11 crystals that contain oxygen are candidates. Goal: effective electron mass 1.61 mₑ within 0.05 mₑ. The effective electron mass of each is computed in turn with HSE06 in the unnamed plane-wave code.

Earlier calculations give the following values of band gap for the candidates.

```
candidate          band gap (eV)
SrCaGe2O6 (Pmma)           2.423
LuSbO4 (I4_1/a)            4.318
LuTaO4 (Cmc2_1)            5.182
MgAs2O6 (C2/m)             4.619
LiScO2 (R-3m)              5.344
Cd2SeO (P-4m2)             0.837
AsNO (I2_12_12_1)          3.976
NaTaO3 (R3c)               4.340
MgMnW2O8 (P2)              3.245
Gd3YSc4O12 (Pm)            6.178
Rb2KTa3O9 (P3m1)           3.849
```

Earlier results for crystals that contain oxygen show that those with a larger band gap mostly have a larger effective electron mass. This guides the choice of candidates. The first candidate is MgAs2O6, with an effective electron mass of 0.44 mₑ. The value is too low. Gd3YSc4O12, with a larger band gap of 6.178 eV, comes next and gives 1.59 mₑ. This is the crystal that was sought. The search ends.